### Ga (Cmce): finding the right thickness of a film with (010) faces for a target work function

Task: tune the thickness of a film with (010) faces until Ga (Cmce) has a work function of 4.43 eV, within 0.03 eV. All runs are PBEsol in GPAW 26.7.0. The available settings are limited to 3.8, 7.6, 11.5 and 15.3 Å, and the answer must be sought among these.

We started at 15.3 Å and got 4.64 eV. Since the first run already used an extreme setting and its value was too high, the search can only move one way. 11.5 Å is next and gives 4.51 eV. The last step helped but didn't reach the target. Next, 3.8 Å, with 4.12 eV. The results at 3.8 Å and 11.5 Å fall on either side of the target, so we picked 7.6 Å in between: 4.43 eV. Close enough to 4.43 eV, so we're done.